The question here is which of 11 films that contain gallium reaches an electron affinity of 4.785 eV, within 0.040 eV. Candidates are calculated one after the other with LDA, using CP2K 2026.2. The crystal structures had been relaxed with PBE before these calculations were made.

Earlier calculations give the band gap for every candidate, as shown in the following table.

| candidate | crystal structure | film | band gap (eV) |
|---|---|---|---|
| AlGaS3(001) | C2/m | 6.9 Å | 1.67 |
| Ga5AsP4(100) | Imm2 | 3.9 Å | 1.77 |
| GaInAs2(11-20) | P3m1 | 6.3 Å | 0.83 |
| Sc3GaN4(100) | I4/mmm | 6.7 Å | 0.96 |
| AlGaInBSb4(010) | Cm | 10.7 Å | 0.61 |
| Ga2In3As4P(100) | Imm2 | 4.2 Å | 1.15 |
| Ga5As2P3(11-20) | R3m | 5.9 Å | 0.37 |
| Al3Ga2As5(11-20) | R3m | 8.1 Å | 1.09 |
| AlGa5As6(010) | Cm | 18.3 Å | 0.67 |
| Ga6As5P(010) | Cm | 12.1 Å | 0.88 |
| Al2Ga2InSb5(11-20) | R3m | 6.7 Å | 0.16 |

Among films that contain gallium, earlier results suggest that the electron affinity mostly falls as the band gap rises. The search uses this to choose the next candidate.

1. For the first candidate, AlGaInBSb4(010), the calculation gives 4.276 eV.
2. The last result is too low, so a crystal with a smaller band gap is next: Al2Ga2InSb5(11-20), whose band gap is 0.16 eV. It gives 4.762 eV.

With this result the search is complete. It took two runs in total.